One by one, 11 crystals of space group P6_3mc that contain sulfur can be calculated with PET-OMat-S+D3(BJ) in UPET. The question is which of them has a density of 6.056 g/cm³, within 0.300 g/cm³.

We already have the mean atomic mass of each crystal, as listed here.

```
candidate   mean atomic mass (u)
HfS2                        80.9
Al2SeS                      41.2
PtS2                        86.4
AlS                         29.5
CdHgS2                      94.3
Hg3AsSe3SI                 119.2
MgS                         28.2
ZnS                         48.7
WTeS                       114.5
ZnIn2S4                     60.5
WSeS                        98.3
```

Earlier results for crystals of space group P6_3mc that contain sulfur show that those with a higher mean atomic mass mostly have a higher density. This guides the choice of the next candidate. The first candidate is MgS, with a density of 2.103 g/cm³. The value is below the target, so the next choice is PtS2, with a higher mean atomic mass of 86.4 u, and it gives 7.817 g/cm³. The last two results, taken along a straight line, suggest a mean atomic mass of about 68.5 u. Among the remaining candidates, ZnIn2S4 with 60.5 u lies closest. Its result is 4.415 g/cm³. A straight line through the last two results puts the target at a mean atomic mass of about 73.0 u. Of the crystals left, HfS2 comes nearest, at 80.9 u, and gives 6.171 g/cm³. That matches the target of 6.056 g/cm³ within the tolerance, so the search ends with this crystal.